The question is at which thickness of a film with (110) faces the electron affinity of GaAs (zinc blende) reaches 3.983 eV, within 0.040 eV. This can be answered with calculations using r2SCAN in GPAW. The set of settings is fixed at 6.1, 10.2, 14.3 and 18.4 Å, and runs outside that set are not possible.

At 14.3 Å the result is 4.092 eV. The value is above the target. With only one point the direction is unknown, so I tried 10.2 Å next, which gives 4.117 eV. The direction was wrong. Going the other way, to 18.4 Å, the result is 3.981 eV. That falls within the tolerance around the target, which ends the search.